### Identifying a crystal among crystals of space group P-3m1 with a required net spin moment per atom

Which of 8 crystals of space group P-3m1 has a net spin moment per atom of 2.09 μB, within 0.03 μB? The net spin moment per atom is calculated for one candidate at a time with AM05 in VASP. The crystal structures had been relaxed beforehand with PBEsol.

The density of states near the Fermi level of each candidate is known from earlier calculations and is listed below.

```
candidate	DOS within 0.2 eV of the Fermi level (states/eV per atom)
CrFeTe2	0.50
MnFe3Co2	1.03
VMnSb2	0.92
Co3Pt2	0.99
Ba2VSiS6	0.38
Ti2CrN3	0.50
VMnP2	0.75
VMnAs2	0.81
```

Among crystals of space group P-3m1, a higher density of states near the Fermi level has in earlier results mostly gone together with a larger net spin moment per atom. The search makes use of this tendency. The first result, for VMnP2, is 0.29 μB. The value lies below the target. Moving to a higher density of states near the Fermi level, the next choice is MnFe3Co2 (density of states near the Fermi level: 1.03 states/eV per atom), with the result 2.10 μB. With this result inside the tolerance, the crystal is identified and the search stops.